# Finding a wanted formation energy among crystals that contain calcium

Here we go through 10 crystals that contain calcium, calculating the formation energy of one at a time with PBEsol in VASP 6.6.1, until one reaches -1.56 eV/atom within 0.08 eV/atom. For each candidate the mean nearest-neighbour distance is already known from earlier calculations:

| candidate | structure | mean nearest-neighbour distance (Å) |
|---|---|---|
| BaCaZr2O6 | P4/mmm | 2.228 |
| Ca6GeSnO2 | Fm-3m | 2.559 |
| CaMnO3 | R-3 | 1.968 |
| CaSn3S4 | Pm-3m | 2.862 |
| SrCaZrPtO6 | Pmmm | 2.152 |
| CaCuBi | P6_3mc | 2.822 |
| Ca2Hf2SiCl5 | Immm | 2.620 |
| Ca3MgGe2 | Pn-3m | 3.016 |
| Ca3Zn4Sb4 | Immm | 2.852 |
| BaCaSn2O6 | P4/mmm | 2.194 |

Among crystals that contain calcium, a larger mean nearest-neighbour distance has in earlier results mostly gone with a higher formation energy, and we use this to pick the next candidate.

The first candidate is Ca3Zn4Sb4, and its formation energy comes out as -0.47 eV/atom. The result is above the target. Next is Ca6GeSnO2, with a smaller mean nearest-neighbour distance of 2.559 Å, which gives -1.67 eV/atom. A straight line through the last two points reaches the target at a mean nearest-neighbour distance near 2.586 Å. The best match left is Ca2Hf2SiCl5, with a mean nearest-neighbour distance of 2.620 Å, which gives -1.57 eV/atom. This crystal meets the target of -1.56 eV/atom, so the search stops after three runs.